Our task is to find the strain along [100] under uniaxial stress at which SiO2 (I4_1/amd) has a volume per atom of 8.517 Å³, within 0.005 Å³. We shall do this by running SevenNet-0+D3(BJ) calculations in SevenNet. Each calculation has to use one of the settings listed here: -2.4, -1.6, -0.8 and 0 %.

A first run at 0 % returns 8.552 Å³. So far the value is too high. Since stretching a crystal usually gives it more volume, the next setting to try is -1.6 %, which gives 8.484 Å³. A linear estimate from the last two runs points to about -0.82 %. The nearest setting we can use is -0.8 %, and it gives 8.516 Å³. That falls within the tolerance, and the search is complete.

The table below lists every run described above, in the order in which they were carried out.

| strain (%) | volume per atom (Å³) |
|---|---|
| 0 | 8.552 |
| -1.6 | 8.484 |
| -0.8 | 8.516 |